## Finding the pressure that gives La2AlRuO6 (P4/mmm) a desired lattice parameter a

The question addressed here is at which pressure the lattice parameter a of La2AlRuO6 (P4/mmm) reaches 3.835 Å, within 0.003 Å, and it is answered by PBEsol calculations in VASP. Calculations are available only at 0, 3, 6 and 12 GPa, so the answer can be given only in terms of these settings.

At 0 GPa, the initial run produces 3.853 Å.

It is established that pressure usually shortens the lattice parameters. As the value found up to this point is too high, the search continued at 6 GPa, where the calculation gave 3.820 Å.

A linear estimate based on the last two runs puts the target near 3.3 GPa. Since the closest setting available is 3 GPa, the run is made there, with a result of 3.836 Å.

This falls within the tolerance around the target of 3.835 Å, so the search closes after three runs.

All of the calculations mentioned in this section are gathered in the following table, which preserves the order in which they were made.

| pressure (GPa) | a (Å) |
|---|---|
| 0 | 3.853 |
| 6 | 3.820 |
| 3 | 3.836 |